### Search over pressure for a set minimum direct gap in PbTe (rock salt)

Aim: find the pressure at which PbTe (rock salt) has a minimum direct gap of 0.976 eV, within 0.006 eV. The runs use HSE06@PBE in GPAW. The crystal structures had been relaxed beforehand with PBEsol. The set-up allows 0, 0.5, 1 and 1.5 GPa only, so any answer has to come from one of these.

We begin at 0 GPa, which gives 0.988 eV.

Value too high on the first run, at the limit of the range. With only one side left to try, 0.5 GPa is the obvious next step. It returns 0.958 eV. No setting hits the target. 0 GPa and 0.5 GPa are neighbours and 0.976 eV lies between their results, but neither is within the tolerance. Closest is 0 GPa at 0.988 eV. A straight line between the two reaches 0.976 eV at about 0.20 GPa.